The question is which of the 14 films with (10-11) faces reaches a minimum direct gap of 2.84 eV within 0.10 eV. Each candidate gets its own calculation with PBEsol in the unnamed plane-wave code. Earlier calculations give the mean nearest-neighbour distance for each candidate. They are listed below.

| candidate | crystal structure | film | mean nearest-neighbour distance (Å) |
|---|---|---|---|
| ZrGe2O6(10-11) | P-31m | 12.4 Å | 1.875 |
| Ca2SF2(10-11) | P-3m1 | 9.0 Å | 2.291 |
| CaMg2Sb2(10-11) | P-3m1 | 7.1 Å | 2.813 |
| TiZnO3(10-11) | R-3 | 16.7 Å | 1.874 |
| MgGeO3(10-11) | R-3 | 8.2 Å | 1.857 |
| Mg3P2(10-11) | P-3m1 | 12.5 Å | 2.511 |
| Hf2CN4(10-11) | P-3m1 | 5.7 Å | 1.703 |
| MgZn2N2(10-11) | P-3m1 | 5.1 Å | 2.065 |
| SrTa2O6(10-11) | P-31m | 10.4 Å | 1.968 |
| SrMg2As2(10-11) | P-3m1 | 10.1 Å | 2.730 |
| TeS2(10-11) | – | 10 Å, S at the surface | 2.220 |
| GaInO3(10-11) | R-3 | 8.6 Å | 1.922 |
| ZnGeO3(10-11) | R-3 | 12.4 Å | 1.851 |
| TiO2(10-11) | P6_222 | 7.8 Å | 1.804 |

In films with (10-11) faces, mean nearest-neighbour distance and minimum direct gap mostly move in opposite directions, according to earlier results. So a larger mean nearest-neighbour distance points to a smaller minimum direct gap. This guides the choice.

The search starts with Mg3P2(10-11), whose minimum direct gap is 1.36 eV.

That is too low. The next candidate has a smaller mean nearest-neighbour distance. It is MgZn2N2(10-11), at 2.065 Å, and it gives 0.29 eV.

MgZn2N2(10-11) moved the result the wrong way despite its mean nearest-neighbour distance. The mean nearest-neighbour distance does not decide everything. The search continues. Since the value is too low, we pick Hf2CN4(10-11), whose mean nearest-neighbour distance is smaller at 1.703 Å. The calculation gives 2.84 eV.

Its value meets the target of 2.84 eV. This is the crystal that was looked for.